# Finding the share of Nb replaced by W that gives Nb (bcc) the wanted linear thermal expansion coefficient at 300 K

Our question is this: which share of Nb replaced by W brings the linear thermal expansion coefficient at 300 K of Nb (bcc) to 4.47 ×10⁻⁶/K, to within 0.05 ×10⁻⁶/K? To find out, we run calculations with PBEsol in Quantum ESPRESSO. Only the settings 0, 25, 50, 75 and 100 % can be used for the runs, so we have to pick from this list.

We start at 25 % and get 6.29 ×10⁻⁶/K.

The result is too high, but a single run does not show which way to move. A second run at 75 % gives 4.47 ×10⁻⁶/K. This result is within the tolerance, and we are done after two runs.